The question is this. At which share of Pd replaced by Pt does the maximum zone-centre vibration frequency of Pd (fcc) reach 225.46 cm⁻¹, within 0.60 cm⁻¹? We answer it with calculations using PBEsol in VASP. Only a fixed set of settings can be run: 0, 25, 50, 75 and 100 %.

Our first run is at 25 %. It yields 223.49 cm⁻¹. Too low. Since one run gives no direction, the next run is at 0 %, and it yields 226.69 cm⁻¹. The search ends without a match. The results for 0 % and 25 % bracket 225.46 cm⁻¹, yet neither falls within the tolerance. We keep 0 % as the closest, at 226.69 cm⁻¹. A linear estimate places the target near 10 %.